## A crystal with a chosen volume per atom among crystals that contain strontium

There are 14 crystals that contain strontium to choose from. We want one with a volume per atom of 15.609 Å³, give or take 0.300 Å³. We calculate one candidate at a time with rigid-ion Morse in LAMMPS. We already know the mean atomic mass for all candidates. The table shows these values.

| candidate | structure | mean atomic mass (u) |
|---|---|---|
| Sr3Ti2SnO9 | Cmmm | 41 |
| BaSrZr2O6 | Fm-3m | 50 |
| SrCaTiO4 | I4mm | 34 |
| BaSr2MgSi2O8 | P-3m1 | 37 |
| BaSrGe2O6 | Fm-3m | 47 |
| Ba4SrO5 | I4/m | 72 |
| Ba3SrCa2O6 | P-62m | 56 |
| Sr2MgSn2O7 | P-42_1m | 46 |
| SrZrAl2O6 | R32 | 33 |
| SrCaZr2O6 | I-42m | 41 |
| BaSr3Sn4O12 | Im-3m | 53 |
| Ba3SrO4 | Pm-3m | 70 |
| Sr2Zr7O16 | R-3 | 43 |
| BaSr2ZrTi2O9 | P-3m1 | 43 |

The choice was guided by earlier results for crystals that contain strontium. In that group, those with a higher mean atomic mass mostly have a larger volume per atom.

1. The search begins with Ba3SrO4. Its volume per atom is 19.950 Å³.
2. The result is above the target. The next candidate should have a lower mean atomic mass. We choose BaSr3Sn4O12, at 53 u. It gives 13.607 Å³.
3. A linear estimate from the last two results gives a mean atomic mass of about 58 u. Ba3SrCa2O6 is the closest of the remaining candidates, with 56 u. It gives 17.549 Å³.

The closest result was Ba3SrCa2O6's, at 17.549 Å³. It is still outside the range where the wanted crystal should be. That range is 53 u to 56 u for the mean atomic mass, based on the results so far and the search rule. No untried candidate falls inside it, so the search ends here.